## Adjusting the pressure to reach a set mean nearest-neighbour distance in HfO2 (P2_1/c)

At which pressure does the mean nearest-neighbour distance of HfO2 (P2_1/c) come to 2.069 Å, within 0.002 Å? This was determined from SevenNet-l3i5 calculations performed in SevenNet. Runs are available at 0, 3, 6 and 12 GPa and at no other settings.

The first run was performed at 0 GPa and gave 2.083 Å.

The next setting, 6 GPa, was selected on physical grounds: the value so far was too high, and pressure usually brings the atoms closer together. This run gave 2.069 Å. The result is within the tolerance, and no further runs were needed. In total the search took two runs.